## Tuning the band gap of AlBP2 (Pm) by changing the strain along [001] under uniaxial stress

Here we want to know what strain along [001] under uniaxial stress brings the band gap of AlBP2 (Pm) to 0.614 eV, within a tolerance of 0.007 eV. Each step is a calculation with PBE using VASP. Before you choose, check which settings are available. The calculations exist only for -1, -0.5, 0, +0.5 and +1 %.

To begin, a run at +1 % yields 0.593 eV. With the first run at the end of the range and its value too low, the settings on one side are all that is left. The run with 0 % gives 0.660 eV.

Using a straight line through the two latest results, the estimate is about +0.69 %. The closest setting we can use is +0.5 %, and it yields 0.628 eV. The search ends without a match. The target of 0.614 eV lies between the results for +0.5 % and +1 %, which are neighbouring settings, but neither result is within the tolerance. The closer one is +0.5 %, with 0.628 eV. A straight line between the two results reaches the target at about +0.70 %.